Among 9 copper-doped crystals, one with a substitution energy of 1.98 eV ± 0.07 eV is sought. Each candidate is calculated in turn, using LDA in CP2K 2026.2.

The distance to the site's neighbours of each candidate is known from earlier calculations:

```json
[
  {"candidate": "MgSc2Se4", "crystal structure": "I4_1/amd", "defect": "Cu-doped, cell of 28 atoms", "mean distance to neighbours (Å)": 2.398},
  {"candidate": "Ge6Te5S", "crystal structure": "P1", "defect": "Cu-doped, cell of 24 atoms", "mean distance to neighbours (Å)": 2.860},
  {"candidate": "AlAs", "crystal structure": "zinc blende", "defect": "Cu-doped, cell of 32 atoms", "mean distance to neighbours (Å)": 2.357},
  {"candidate": "Sb", "crystal structure": "R-3m", "defect": "Cu-doped, cell of 32 atoms", "mean distance to neighbours (Å)": 2.847},
  {"candidate": "NiSi2", "crystal structure": "fluorite", "defect": "Cu-doped, cell of 24 atoms", "mean distance to neighbours (Å)": 2.368},
  {"candidate": "MoSe2", "crystal structure": "P6_3/mmc", "defect": "Cu-doped, cell of 24 atoms", "mean distance to neighbours (Å)": 2.503},
  {"candidate": "GeSb2Te2S2", "crystal structure": "R3m", "defect": "Cu-doped, cell of 28 atoms", "mean distance to neighbours (Å)": 2.681},
  {"candidate": "Sn2TeS", "crystal structure": "R-3m", "defect": "Cu-doped, cell of 28 atoms", "mean distance to neighbours (Å)": 2.741},
  {"candidate": "CoNi3Si8", "crystal structure": "Pmmm", "defect": "Cu-doped, cell of 24 atoms", "mean distance to neighbours (Å)": 2.360}
]
```

For copper-doped crystals, earlier results indicate that substitution energies mostly fall as distances to the site's neighbours rise. Candidates are chosen accordingly.

1. The search begins with Cu-doped NiSi2, which gives 1.88 eV.
2. Below target. Cu-doped AlAs, whose distance to the site's neighbours is smaller at 2.357 Å, gives 2.59 eV.
3. A candidate with a larger distance to the site's neighbours should bring the value down. The next one is Cu-doped CoNi3Si8, whose distance to the site's neighbours is 2.360 Å, and it gives 2.02 eV.

This crystal satisfies the search for 1.98 eV. Total: three runs.